# Finding a suitable volume per atom among crystals that contain antimony

Which of 12 crystals that contain antimony has a volume per atom of 19.6 Å³, within 0.5 Å³? The volume per atom was calculated for one candidate at a time with PBE+D3(BJ) in the unnamed plane-wave code. The known mean atomic masses of the candidates are as follows.

| candidate | structure | mean atomic mass (u) |
|---|---|---|
| In2BiSb | P4mm | 140.09 |
| BiSbTe3 | P2_1/m | 142.71 |
| BiSbTeSe2 | R3m | 123.26 |
| AlB3Sb2P2 | Pmm2 | 45.61 |
| Sb2TeSe2 | R-3m | 105.81 |
| AgSbCl4 | P3m1 | 61.91 |
| Sb4Te3Se2S | Cm | 105.98 |
| Bi3SbTe3Se3 | Pm | 136.84 |
| AgSbBr4 | P3m1 | 91.54 |
| In2SbBr | Cm | 107.83 |
| SbAs7 | Pm | 80.78 |
| B5SbP6 | Amm2 | 30.14 |

Earlier results for crystals that contain antimony show that those with a higher mean atomic mass mostly have a larger volume per atom. This tendency guides the choice of the next candidate. A first calculation on Bi3SbTe3Se3 yields 30.3 Å³. To lower the result, a candidate with a lower mean atomic mass is needed. AgSbCl4, at 61.91 u, gives 26.7 Å³. The next candidate is B5SbP6, selected for its lower mean atomic mass of 30.14 u, since the previous value was too high. Its result is 16.2 Å³. Linear estimate from the last two results: a mean atomic mass of about 40.43 u. The closest remaining candidate is AlB3Sb2P2, at 45.61 u. It gives 19.3 Å³. This is the crystal that was looked for, and the search concludes after four runs.